We look for a lattice parameter a of 5.265 Å, within 0.020 Å, among 12 crystals of space group P-31m. Each candidate is calculated in turn with PBE+U in VASP 6.6.1.

Below, the candidates are listed with their known mean atomic masses.

| candidate | mean atomic mass (u) |
|---|---|
| LiCr2IO6 | 33.38 |
| Cs2Ni2Ge2O7 | 49.27 |
| Na5V2O6 | 24.06 |
| LiFe2IO6 | 34.15 |
| Mn2Ag5O6 | 57.32 |
| Cs2Cr2In2O7 | 54.73 |
| Rb2Fe2Si2O7 | 34.68 |
| Rb2Ni2Ge2O7 | 41.97 |
| K2Ni2Ge2O7 | 34.83 |
| Na3LiMn2O6 | 23.48 |
| Cs2Mn2Ge2O7 | 48.69 |
| K2Mn4O7 | 31.53 |

To choose among the candidates, we use what earlier results show for crystals of space group P-31m: a higher mean atomic mass mostly comes with a larger lattice parameter a. Candidate 1 is Na3LiMn2O6. The calculation gives 5.102 Å. Below the target. Next is K2Mn4O7, with a mean atomic mass of 31.53 u, which is higher. The calculation gives 5.268 Å. This crystal is the one that was looked for, so the search stops here.